Which of 13 crystals that contain tellurium has a maximum zone-centre phonon frequency without LO shift of 441.77 cm⁻¹ (tolerance 10.00 cm⁻¹)? Candidates are evaluated sequentially with PBEsol in the unnamed plane-wave code.

Known values of mean atomic mass for all candidates are as follows.

```
candidate,structure,mean atomic mass (u)
RbGaTe2,P6_3/mmc,102.6
Tl2HgSiTe4,I-42m,143.5
Zn2GaCuTe4,I-42m,96.8
Na2LiCuTe2,P-6m2,61.9
HgCdTe2,Pmc2_1,142.1
Cd3Hg2Te5,R3m,137.6
LaBiTeO2,I4mm,101.5
Tl2CuAgTe4,I-4,136.3
In2CdTe4,I-4,121.8
CaIn2Te4,I-4,111.4
Cd2Hg2TeSe3,Pm,123.8
AlAuTe2,I-42d,119.8
ZnAu2GeTe4,I-4,130.3
```

Earlier results for crystals that contain tellurium show that a higher mean atomic mass mostly accompanies a lower maximum zone-centre phonon frequency without LO shift. This trend guides the choice of candidates.

Starting with Zn2GaCuTe4, the maximum zone-centre phonon frequency without LO shift is 200.06 cm⁻¹. The last value lies below the target. Moving to a lower mean atomic mass, Na2LiCuTe2 (61.9 u) is calculated, and 435.02 cm⁻¹ is obtained. The crystal therefore matches the target of 441.77 cm⁻¹ within tolerance, after two runs.